## Strain along [001] under uniaxial stress required for a given volume per atom in Ga3O4 (Fd-3m)

At which strain along [001] under uniaxial stress does the volume per atom of Ga3O4 (Fd-3m) reach 11.742 Å³, within 0.006 Å³? This is determined by calculations with GFN1-xTB in tblite 0.8.0. Runs are possible only at the following settings: -0.8, 0, +0.8 and +1.6 %.

Run 1, at +1.6 %: 11.813 Å³.

The value so far is too high. Since stretching a crystal usually gives it more volume, the next setting was taken on the side this indicates: +0.8 %, which gave 11.786 Å³.

The linear estimate is about −0.50 %. Nearest setting: −0.8 %. Result: 11.724 Å³.

A straight line through the last two runs reaches the target at about −0.34 %. The nearest available setting, 0 %, gives 11.753 Å³.

The target of 11.742 Å³ is bracketed by the results for −0.8 % and 0 %, and these settings are neighbours, but both results are outside the tolerance. The search therefore ends without a setting. The closest result is 11.753 Å³, obtained with 0 %. A straight line between the two results gives about −0.30 %.